The aim was a mean nearest-neighbour distance of 2.059 Å for ZrB2 (P6/mmm), within 0.005 Å, by varying the share of Zr replaced by Al. Calculations used PBEsol in VASP 6.6.1. Only 0, 33.3, 66.7 and 100 % are available as settings for the runs.

We started at 100 %. This gives 1.948 Å. Since the first run used an extreme setting and came out too low, the search could only continue in one direction. 33.3 % was next and gave 2.003 Å. We went further in the same direction, to 0 %. This gives 2.058 Å. This is within the tolerance, and the search ends.